This entry records a search among 11 crystals of three elements for one with a maximum zone-centre phonon frequency without LO shift of 235.2 cm⁻¹, within 20.0 cm⁻¹. Candidates are calculated one after another with PET-OMat-S, using UPET. The bulk modulus of each candidate, known from earlier calculations, is listed below.

```
candidate          bulk modulus (GPa)
Nb3WC2 (Cm)                       230
CrCo2Si (Heusler)                 217
In2SbAs (Pmn2_1)                   42
CuAgSb2 (P-3m1)                    62
AuPO2 (R-3m)                      112
CrGa8W (C2/m)                     104
Y3TiN4 (Cmmm)                     172
NiRuSi2 (Pmc2_1)                  191
GaGeN2 (P6_3/mmc)                 131
FeAuB8 (C2/m)                     186
Ti3NbSi4 (Pmmm)                   138
```

Earlier results for crystals of three elements show that those with a higher bulk modulus mostly have a higher maximum zone-centre phonon frequency without LO shift, which guides the choice of candidate.

Starting with AuPO2, the result is 499.7 cm⁻¹. The result exceeds the target, so a crystal with a lower bulk modulus is needed. CuAgSb2, with 62 GPa, gives 167.5 cm⁻¹. This is too low, so a crystal with a higher bulk modulus is tried next: CrGa8W, whose bulk modulus is 104 GPa. It gives 208.3 cm⁻¹. The search ended without a match. Going by the results so far and the rule that guided the search, the wanted crystal should have a bulk modulus between 104 GPa and 112 GPa, but none of the untried candidates falls within that range. The closest result was that of CrGa8W, at 208.3 cm⁻¹.